### Screening crystals of four elements by band gap

Calculations in CP2K with optB88-vdW give the band gap of one candidate at a time. The search covers 11 crystals of four elements. The target is 0.701 eV, within 0.060 eV. The structures were relaxed beforehand with PBEsol, a different method.

Each candidate comes with a known mean atomic mass:

| candidate | structure | mean atomic mass (u) |
|---|---|---|
| Al2In3BN6 | Cm | 41.1 |
| YScInN3 | I4mm | 48.5 |
| In5Ag3Au2Bi2 | Cm | 142.5 |
| ZrTaCN | P4/mmm | 74.5 |
| Zn2CdHg7Te10 | P1 | 146.2 |
| Li6HS2Br | C2 | 18.7 |
| Al7GaSb4As4 | Cm | 65.3 |
| BaAlSiH | P3m1 | 48.4 |
| GaGeBiSe4 | I-4m2 | 95.3 |
| Y3Al2GaN6 | P3m1 | 39.5 |
| Ti3TaZn2Si2 | Cmcm | 63.9 |

Among crystals of four elements, a higher mean atomic mass mostly goes with a smaller band gap. Earlier results show this. We use it to pick the next candidate.

We start with Zn2CdHg7Te10. The result is 0.000 eV.

Too low. We move to a lower mean atomic mass and pick GaGeBiSe4 (95.3 u). The result is 0.000 eV.

The value is below the target. Next is Al7GaSb4As4, with a lower mean atomic mass of 65.3 u. It gives 0.531 eV.

Next comes a linear estimate: a mean atomic mass of about 55.7 u. That points to YScInN3, whose mean atomic mass is 48.5 u. It gives 0.677 eV.

This is within the tolerance. It is the crystal we were looking for.